The question for NbSbBr (P3m1) is at which biaxial strain in the (0001) plane its density of states near the Fermi level reaches 0.622 states/eV per atom, within 0.008 states/eV per atom. We are answering it with WC calculations in ABINIT. All geometries come from an earlier relaxation with PBE+D3(BJ). Only -1, -0.5, 0, +0.5 and +1 % are open to us as settings for the runs.

The first run, at 0 %, gives 0.663 states/eV per atom. That is too high, and one run doesn't tell us which way to go, so we tried -1 % next. It gives 0.596 states/eV per atom. Following a straight line through the last two runs, the target should be near -0.61 %. At -0.5 %, the nearest setting available, we get 0.626 states/eV per atom. With that inside the tolerance, we can stop. The search used three runs altogether.